The target is a lattice parameter a of 4.373 Å (within 0.100 Å) for C (diamond). Calculations with PBE in SIESTA 5.4.2 locate the required share of C replaced by Si. The accessible settings are limited to 0, 50, 87.5 and 100 %.

At 0 %, the initial calculation yields 3.591 Å. With the first run at an extreme setting falling short of the target, the search continues only toward the remaining side. At 87.5 %, the value is 5.216 Å.

Linear estimation from the last two points suggests about 42 %, so 50 % is run next, yielding 4.398 Å. This value is within the tolerance, and the search stops here after three runs.